To find the strain along [001] under uniaxial stress that brings the uniaxial stress of KNaAl2Te4 (I422) to −1.961 GPa within 0.200 GPa, a series of PBEsol calculations was run in VASP. Calculations are, however, available only at -3, -1.5, +1.5 and +3 %, so the answer must be drawn from these settings alone.

The calculation at +1.5 % returns 0.973 GPa. −3 % is the setting taken next. The reasoning is straightforward: the value is at present too high, and more stretching needs more tensile stress. At −3 % the calculation gives −2.011 GPa. As this is within the tolerance of the target, the search is complete, having required two runs in all. The runs, interpolated, suggest that −1.961 GPa itself corresponds to approximately −2.92 %.